Searching among crystals that contain thallium for a given minimum direct gap

Among 8 crystals that contain thallium, which reaches a minimum direct gap of 0.466 eV to within 0.100 eV? SIESTA calculations with PBE, one candidate at a time, will tell. For all candidates, the mean atomic mass is known in advance:

| candidate | structure | mean atomic mass (u) |
|---|---|---|
| TlAgTe | Pnma | 146.6 |
| GaTlTeSe | Fmmm | 120.2 |
| NbVTl6O8 | Amm2 | 93.6 |
| Cs2GaTlF6 | Fm-3m | 65.4 |
| Zr2AlTlO6 | Amm2 | 51.0 |
| Tl2BiSbTe4 | C2/m | 156.2 |
| Zr2GaTlO6 | Amm2 | 55.3 |
| InTl2AgCl6 | P-3m1 | 84.4 |

Among crystals that contain thallium, a higher mean atomic mass has mostly gone with a smaller minimum direct gap in earlier results, and the search uses this.

We start with InTl2AgCl6 and obtain 2.756 eV.

The result is above the target. We move to a higher mean atomic mass and take TlAgTe (146.6 u), which gives 0.761 eV.

From the last two results, a linear estimate puts the target near a mean atomic mass of 155.8 u. The next candidate is therefore Tl2BiSbTe4, with 156.2 u. It gives 0.371 eV.

This is the crystal that was looked for. Total: three runs.